To determine the biaxial strain in the (0001) plane at which KAlSiO4 (P31c) attains a minimum direct gap of 4.52 eV, within 0.01 eV, a series of PBEsol calculations was carried out in VASP. Calculations are available only at -3, -2, -1 and 0 %, so the search is confined to these settings.

At -2 %, the initial run yields 4.66 eV.

The value is too high, but the direction of the required change is not yet known. A calculation at 0 % gives 4.52 eV. After two runs, the setting 0 % gives 4.52 eV, which satisfies the target.